The question is which of 9 single layers has an ionisation energy of 5.161 eV, within 0.060 eV. The ionisation energy is calculated with HSE06 in VASP 6.6.1, one candidate after the other. Before these calculations, all structures had been relaxed with r2SCAN+rVV10.

Earlier calculations provide the band gap for all candidates, as listed here.

```
candidate,band gap (eV)
TiGeO3,2.739
SnO,3.385
GeBi2Te4,1.400
Hf2TiS6,1.588
CrCl3,4.036
PtSnSe4,1.582
CrSBr,1.924
Bi4Sb2Te8S,1.139
Tl2O,1.382
```

For single layers, earlier results link the two properties. Those with a larger band gap mostly have a higher ionisation energy. The next candidate is chosen on this basis.

First we calculate TiGeO3. The ionisation energy is 6.360 eV. The result is above the target. Next is PtSnSe4, whose band gap is smaller, at 1.582 eV. It gives 6.052 eV. Too high. We pick a candidate with a smaller band gap, Tl2O (1.382 eV). The result is 5.181 eV. This crystal meets the target of 5.161 eV. The search ends here.